Which of 13 crystals that contain calcium has a volume per atom of 25.86 Å³, within 0.80 Å³? We calculate the volume per atom for one candidate at a time, with r2SCAN in VASP.

The table gives the known mean atomic mass of each candidate.

```
candidate,structure,mean atomic mass (u)
Ba3CaRu2O9,P-3m1,53.2
Ca2ZnP2,I4/mmm,41.5
Ca8BiSb3O2,Amm2,66.2
Ca6Bi3Br2Cl,P31m,88.6
CaMg2WO6,P2_1/c,36.9
SrCa2P2O8,R-3m,27.5
CaZrN2,R-3m,39.8
CaTiPb2O6,P4mm,59.8
CaSn2Sb2,P-3m1,104.2
CaMg2N2,P-3m1,23.3
CaY2Se4,P2/m,76.3
CaMg2,P6_3/mmc,29.6
Ca2CdH6,I4/mmm,22.1
```

Earlier data on crystals that contain calcium show a trend. Those with a higher mean atomic mass mostly also have a larger volume per atom. We let this trend guide the search.

The first candidate is Ca2CdH6. Its volume per atom comes out as 11.39 Å³.

Too low. Ca8BiSb3O2 has a higher mean atomic mass, 66.2 u. Its result is 25.93 Å³.

This crystal fits the target of 25.86 Å³. We end the search here.